The aim is to find which of 9 crystals that contain oxygen has a bulk modulus of 92.0 GPa within 5.0 GPa. Calculations with SevenNet-l3i5 in SevenNet 0.13.0 treat the candidates one after the other.

The table below gives the volume per atom of every candidate from earlier calculations.

```json
[
  {"candidate": "CaZrO3", "structure": "P4mm", "volume per atom (Å³)": 14.856},
  {"candidate": "Sc2AlBiO6", "structure": "R3", "volume per atom (Å³)": 11.892},
  {"candidate": "SbAsO5", "structure": "C2/c", "volume per atom (Å³)": 14.006},
  {"candidate": "ZrTi2WO8", "structure": "Pmmm", "volume per atom (Å³)": 11.852},
  {"candidate": "Sr2Ni2O5", "structure": "P4/mmm", "volume per atom (Å³)": 12.792},
  {"candidate": "NbAlO4", "structure": "P2/c", "volume per atom (Å³)": 10.416},
  {"candidate": "ZrNbPb2O6", "structure": "R3m", "volume per atom (Å³)": 14.600},
  {"candidate": "La4SeS3O4", "structure": "Cm", "volume per atom (Å³)": 19.986},
  {"candidate": "Sr2TiPbO6", "structure": "P4mm", "volume per atom (Å³)": 15.061}
]
```

The choice of candidates follows a trend seen in earlier results for crystals that contain oxygen. In these, a larger volume per atom usually comes with a lower bulk modulus.

For ZrNbPb2O6, the first candidate, the calculation gives 123.7 GPa.

The result lies above the target, which points to Sr2TiPbO6 with its larger volume per atom of 15.061 Å³. It yields 57.5 GPa.

Since the result is too low, the next candidate has a smaller volume per atom. CaZrO3 (14.856 Å³) gives 91.4 GPa.

The crystal thus meets the target of 92.0 GPa, and no further candidate is needed.